### Choosing a crystal with a set shear modulus from a group of crystals that contain zirconium

I wanted to find out which of 12 crystals that contain zirconium had a shear modulus of 30.8 GPa, within 6.0 GPa. The candidates were calculated one at a time with PET-OMat-S in UPET.

Earlier calculations had given the volume per atom for each candidate, as shown in the following table.

```
candidate          volume per atom (Å³)
Zr2Hf2CN3 (R3m)                    12.1
Li4ZrTi3 (I4mm)                    19.4
ZrHfV2Si4 (Pm)                     15.3
ZrHfH2 (Pmm2)                      12.8
ZrTi6C2N5 (Cm)                     10.2
Zr6GaTe2 (P-62m)                   22.0
ZrMn2Ru4Mo (R-3m)                  15.0
ZrHf2W3N6 (P-6)                    11.8
ZrHf4C5 (I4/mmm)                   12.6
ZrTi2NbO8 (C222)                   13.0
YZrCu2Ru2 (P3m1)                   16.7
LiZr2S4 (C2/m)                     20.6
```

Among crystals that contain zirconium, a larger volume per atom had mostly come with a lower shear modulus in earlier results, so this trend was followed when picking candidates.

For the first candidate, Zr2Hf2CN3, the shear modulus was 144.1 GPa. The value was too high. The next candidate therefore had a larger volume per atom: Li4ZrTi3, with 19.4 Å³, which gave 16.6 GPa. To bring the value up, a candidate with a smaller volume per atom was needed. The choice was ZrHfV2Si4, at 15.3 Å³, and its result was 95.0 GPa. To bring the value down, a candidate with a larger volume per atom was needed. The choice was YZrCu2Ru2, at 16.7 Å³, and its result was 27.4 GPa. This matched the target of 30.8 GPa, and the search was stopped.